**Search over biaxial strain in the (11-20) plane for a target mean nearest-neighbour distance of CsLaS2 (R-3m)**

Which biaxial strain in the (11-20) plane gives CsLaS2 (R-3m) a mean nearest-neighbour distance of 3.022 Å within 0.002 Å? Calculations with PBEsol in VASP 6.6.1 answer this. Only -0.8, 0, +0.8 and +1.6 % can be used as settings for the runs.

The first run, at 0 %, gives 3.041 Å. The search moves to -0.8 %, because the value is too high and stretching a crystal usually moves its atoms apart. The result there is 3.021 Å. This meets the target within the tolerance, which ends the search.